**Tuning the volume per atom of MoB2 (P6_3/mmc) through the biaxial strain in the (11-20) plane**

To find where the volume per atom of MoB2 (P6_3/mmc) equals 9.58 Å³ within 0.03 Å³, we vary the biaxial strain in the (11-20) plane and calculate each setting with PBEsol in GPAW. We compute this quantity only at 0, +1.5, +3 and +4.5 %.

The first run, at +4.5 %, gives 10.01 Å³.

The value so far is too high. Since stretching a crystal usually gives it more volume, the next run uses +1.5 %, which gives 9.57 Å³.

With this value inside the tolerance around the target of 9.58 Å³, the search concludes.

By interpolation between the runs, the exact target of 9.58 Å³ corresponds to about +1.57 %.